Out of 8 crystals that contain lead, we want the one with a volume per atom of 26.667 Å³, within 0.300 Å³. Candidates are calculated in turn with LDA, using SIESTA. The mean atomic mass of each candidate is already known and listed here.

| candidate | mean atomic mass (u) |
|---|---|
| Ag2PbAsP (P4mm) | 105.77 |
| BaSrPb2O6 (Imm2) | 73.53 |
| PbS (rock salt) | 119.63 |
| SiPbAs2 (R3m) | 96.28 |
| PbSe2 (rutile) | 121.71 |
| Zn2PbSe3 (Immm) | 95.81 |
| GePbP2 (P3m1) | 85.44 |
| PbTe (rock salt) | 167.40 |

For crystals that contain lead, earlier results point to a pattern: when the mean atomic mass is higher, the volume per atom is mostly larger as well. We choose candidates with that in mind.

We start with SiPbAs2: 28.036 Å³. Too high, which points to a lower mean atomic mass. GePbP2, at 85.44 u, gives 26.537 Å³. The search stops with this crystal, since it is the one we were looking for.